**Setting the pressure for a given volume per atom of B2PN (P3m1)**

It is to be determined at which pressure a volume per atom of 8.80 Å³ ± 0.01 Å³ is obtained for B2PN (P3m1). revPBE calculations are run in GPAW for this. Runs may be carried out at 0, 1.5, 3 and 4.5 GPa, and at no other settings.

The first run is made at 3 GPa, and 8.86 Å³ is obtained.

It is known that pressure lowers the volume per atom. With the current value too high, the search was therefore moved to 4.5 GPa, which gave 8.80 Å³. The result lies close enough to the target, and no further runs are needed. In total, two runs were made.